This section looks for the biaxial strain in the (001) plane that gives V3Ge (Pm-3n) a density of 7.530 g/cm³, within 0.030 g/cm³. All runs use LDA in GPAW. Calculations are available only at -4.5, -3, -1.5 and 0 %.

Run 1 is at 0 % and gives 7.375 g/cm³. A result that is too low calls for a change of setting. The change is chosen because stretching a crystal usually lowers its density. -3 % is taken next. It yields 7.584 g/cm³.

Between -3 % and 0 % the value passes the target. The next run is placed at -1.5 %. It gives 7.454 g/cm³. The search ends without a match. The results for the adjacent settings -3 % and -1.5 % bracket the target of 7.530 g/cm³. Both miss the tolerance. The nearer result is 7.584 g/cm³, from -3 %. A straight line between them crosses the target at about -2.4 %.

All runs are collected in the following table. They appear in the order in which they were carried out.

```
strain (%)  density (g/cm³)
0                     7.375
-3                    7.584
-1.5                  7.454
```